This report tracks a search for the biaxial strain in the (100) plane that brings the density of Zr2CrSi6 (C222) to 5.084 g/cm³ within 0.010 g/cm³, using PBE in VASP. The available settings are limited to -3.6, -2.4, -1.2 and 0 %.

The first run, at -1.2 %, gives 4.992 g/cm³. So far the result is too low, and stretching a crystal usually lowers its density. The search therefore moves to -3.6 %, giving 5.180 g/cm³. A linear estimate from the last two runs puts the target near -2.4 %. We run at -2.4 %, the closest available setting, and get 5.084 g/cm³. This is close enough to the target, and the search ends after three runs.

The table lists every run above in the order it was made.

```
strain (%)	density (g/cm³)
-1.2	4.992
-3.6	5.180
-2.4	5.084
```